## Tuning GeSe (Pnma) to a set minimum direct gap through the number of layers

This entry searches for the number of layers at which GeSe (Pnma) has a minimum direct gap of 0.885 eV, within 0.010 eV. All runs use PBEsol in GPAW. The calculations use structures relaxed beforehand with rev-vdW-DF2. Runs are available only at 1, 2, 3 and 4 layers.

Starting at 1 layer gives 1.089 eV. Since the first value was too high and came from an end setting, the search can only move one way. It moves to 2 layers, which gives 0.967 eV. Right direction, but not far enough. So the next run is at 3 layers. Result: 0.884 eV. This meets the target of 0.885 eV. No further runs.